## Finding the share of Br replaced by Cl that gives AgBr (zinc blende) a chosen band gap

At which share of Br replaced by Cl does the band gap of AgBr (zinc blende) reach 1.25 eV, within 0.01 eV? This section answers the question with PBE calculations in GPAW. For the structure relaxation, r2SCAN was used, which is not the method behind the values shown here. You may choose only among 0, 25, 50, 75 and 100 %, since no other settings can be run.

At 0 %, the first run gives a value of 1.09 eV. The first run used a setting at one end of the range, and its value came out too low. Only settings on one side remain, so the next run uses 25 %. It gives 1.12 eV.

The direction is right and the step too small. The next run, at 50 %, gives 1.16 eV. We are closer now, but not yet there. Going further in the same direction, to 100 %, yields 1.25 eV. This is within the tolerance, so the search ends after four runs.